**Selecting from crystals that contain aluminium by net spin moment per atom**

With WC in GPAW 26.7.0, the net spin moment per atom of 9 crystals that contain aluminium is calculated in turn to find one within 0.1 μB of 0.7 μB. Earlier calculations supply the following values of volume per atom:

```
candidate            volume per atom (Å³)
TiAl5 (R32)                         16.06
TiAlFe2 (Heusler)                   12.06
Mn3AlC (Pm-3m)                      10.74
AlFe3 (Fm-3m)                       11.50
MnAlCo2 (Heusler)                   11.25
CrAlFe2 (Heusler)                   11.10
Mn2AlCo4Ge (P4/mmm)                 11.34
AlCo (R-3m)                         12.05
AlFe2Mo (Heusler)                   12.22
```

The choice is guided by earlier results for crystals that contain aluminium: where the volume per atom is larger, values of net spin moment per atom are mostly lower.

Calculated first, AlFe2Mo gives 0.2 μB. Too low. Moving to a smaller volume per atom, the next candidate is Mn3AlC (10.74 Å³), which yields 0.7 μB. The search therefore ends here with the crystal sought.